# Which of the crystals of space group P6/mmm has the maximum zone-centre phonon frequency without LO shift we want

So we have 9 crystals of space group P6/mmm to pick from. Target maximum zone-centre phonon frequency without LO shift: 134.30 cm⁻¹, tolerance 9.00 cm⁻¹. Calculations are PBE+D3(BJ) in CP2K, one crystal at a time.

First, the mean atomic mass. We already have it for all of them:

```
candidate  mean atomic mass (u)
LiAu2                       134
LiCu2                        45
SrAu2                       161
LiZn2                        46
LiCd2                        77
LiAg2                        74
SrSi2                        48
Ag2Hg                       139
Ag2Bi                       142
```

Earlier results on crystals of space group P6/mmm tell us something. Mean atomic masses and maximum zone-centre phonon frequencies without LO shift mostly move in opposite directions there. A higher mean atomic mass points to a lower maximum zone-centre phonon frequency without LO shift. That guides the search. First candidate: LiZn2. Result: 322.79 cm⁻¹. Too high. So next we want a higher mean atomic mass. That's LiAu2, at 134 u. It gives 217.47 cm⁻¹. Above target. Next is SrAu2, whose mean atomic mass is higher, at 161 u. We get 127.85 cm⁻¹. Good. This is the crystal we wanted.